### The substitution energy of phosphorus-doped crystals: locating a chosen value

Which of 13 phosphorus-doped crystals has a substitution energy of 2.494 eV, within 0.200 eV? The substitution energy is calculated with PBEsol in VASP for one candidate at a time. For each candidate, earlier calculations give the change in volume per atom shown in the table.

| candidate | crystal structure | defect | change in volume (%) |
|---|---|---|---|
| K2NiO2 | I4/mmm | P-doped, −1% biaxial strain in the (001) plane, cell of 25 atoms | 3.00 |
| MgHgSe2 | R3m | P-doped, cell of 28 atoms | −0.96 |
| AlGa5N6 | R3 | P-doped, cell of 48 atoms | 2.63 |
| Si | diamond | P-doped, cell of 32 atoms | −0.88 |
| InCo3SnS2 | R-3m | P-doped, cell of 28 atoms | −1.80 |
| Rh3Sn2S2 | R-3m | P-doped, cell of 28 atoms | −0.26 |
| In2CdSe4 | P-42m | P-doped, cell of 28 atoms | −0.22 |
| BaZn2As2 | I4/mmm | P-doped, cell of 25 atoms | −0.82 |
| TiSiC2 | P3m1 | P-doped, −1.5% biaxial strain in the (0001) plane, cell of 32 atoms | 2.09 |
| Pb3SeS2 | I4/mmm | P-doped, cell of 30 atoms | −0.70 |
| SnO2 | P4_2/mnm | P-doped, cell of 24 atoms | 6.18 |
| LaScTa2O8 | Cm | P-doped, cell of 24 atoms | −0.34 |
| GeSnTeSe | R3m | P-doped, cell of 28 atoms | −3.18 |

The choice is guided by earlier results for phosphorus-doped crystals: in these, a larger change in volume per atom mostly comes with a higher substitution energy.

1. The search starts with P-doped SnO2, which gives 6.144 eV.
2. Next, because the value is too high, comes P-doped AlGa5N6, whose change in volume per atom of 2.63 % is smaller. Its result is 2.405 eV.

Since this is within the tolerance of the target value, this crystal is the one that was looked for, found after two runs.